At which biaxial strain in the (100) plane does the band gap of KAs2HO6 (P2_1/c) come to 4.515 eV, within 0.007 eV? Calculations with HSE06@PBE, carried out in GPAW, are used to answer this. All calculations use crystal structures that had previously been relaxed with PBE. A run may be performed at each of the settings 0, +1.2, +2.4 and +3.6 %, but at no other setting.

At 0 %, the first calculation yields 4.572 eV. The first run, at the extreme setting, gave a value that was too high, which leaves only one direction open. The run at +1.2 % comes next and yields 4.512 eV. The target is thus met within the tolerance, and the search concludes after two runs. An interpolation between the runs places the exact value of 4.515 eV at about +1.14 %.